Using FLEUR with WC, I looked for the biaxial strain in the (0001) plane at which the density of states near the Fermi level of TiSe (NiAs type) came to 0.72 states/eV per atom, allowing a deviation of 0.01 states/eV per atom. The structures were not relaxed in these runs, as that had already been done with PBEsol. The set of settings open to calculation was -2.4, -1.2, 0, +1.2 and +2.4 %, and nothing else.

I started at 0 %, which gave 0.57 states/eV per atom. The result fell short of the target, and I did not yet know which way to go, so I ran -1.2 % next to find out. It gave 0.51 states/eV per atom. Drawing a straight line through the last two results put the target at roughly +3.0 %, so I ran the closest available setting, +2.4 %. It gave 0.72 states/eV per atom. The result was within the tolerance, which ended the search after three runs.